This search looked for the biaxial strain in the (100) plane at which Na2NiH4Se2O10 (P-1) had a mean nearest-neighbour distance of 1.5610 Å, within 0.0003 Å. All runs used MACE-MPA-0 in MACE. Only the settings -2, -1, 0, +1 and +2 % were accessible to the calculations.

Starting at 0 %, the calculation returned 1.5581 Å.

Because stretching a crystal usually moves its atoms apart, a value that was too low pointed towards +2 %. The run at +2 % gave 1.5608 Å. This was close enough to the target, and we stopped the search at that point.